## Screening films that contain arsenic by electron affinity

We search among 11 films that contain arsenic for one with an electron affinity of 3.751 eV within 0.030 eV, computing one candidate after the other with PBEsol in GPAW. We start from the band gap of the candidates, which earlier calculations provide and the following table shows.

| candidate | crystal structure | film | band gap (eV) |
|---|---|---|---|
| Ga3SbAsP(010) | Cm | 8.1 Å | 0.923 |
| Ga3SbAs2(010) | Imm2 | 18.5 Å | 0.513 |
| MgSnAs2(11-20) | R3m | 4.3 Å | 1.239 |
| Tl3AsSe3(11-20) | R3m | 14.6 Å | 0.817 |
| AlInAsP(010) | Pm | 10.2 Å | 0.810 |
| CoAs2(010) | P2_1/c | 5.8 Å | 0.230 |
| AlGaInAs3(010) | Cm | 4.1 Å | 1.633 |
| BeGeAs2(11-20) | P3m1 | 3.8 Å | 1.401 |
| Cd2AsBr(11-20) | P3m1 | 6.7 Å | 1.111 |
| In3AsPN(11-20) | P3m1 | 4.0 Å | 1.530 |
| In3As2P(010) | Imm2 | 6.4 Å | 0.455 |

Earlier results on films that contain arsenic guide the search. In that group, crystals whose band gap is larger mostly have a smaller electron affinity.

A first calculation for MgSnAs2(11-20) yields 4.187 eV. Since the value is too high, we choose In3AsPN(11-20), with a larger band gap of 1.530 eV, and obtain 3.835 eV. Fitting a straight line to the last two results places the target at a band gap of about 1.599 eV. AlGaInAs3(010), at 1.633 eV, is the closest of those left, and its result is 3.705 eV. To meet the target of 3.751 eV, the wanted crystal should have a band gap between 1.530 eV and 1.633 eV, as the rule and the results so far indicate. No candidate that remains untried lies there. The search ends with AlGaInAs3(010) nearest, at 3.705 eV.